Finding the share of Mg replaced by Al at which MgSi2 (R-3m) reaches the wanted lattice parameter c

The question here is at which share of Mg replaced by Al the lattice parameter c of MgSi2 (R-3m) reaches 13.5680 Å, within 0.0400 Å. I answered it with r2SCAN calculations in VASP. I should say that runs are possible at 0, 25, 50, 75 and 100 % and at nothing in between.

I started at 0 %, which gave 14.2579 Å. The first run was at one end of the available settings, and its result came out too high. That leaves only the settings on one side, so the next run used 50 %, which gives 13.9369 Å. That step went the right way but not far enough, so the next run was at 75 %, further on. It gave 13.7226 Å. Drawing a straight line through the last two results puts the target at roughly 93 %. The closest setting I could use was 100 %, and it gave 13.5447 Å. This result is close enough to 13.5680 Å, so no further runs are needed. The search took four runs in total.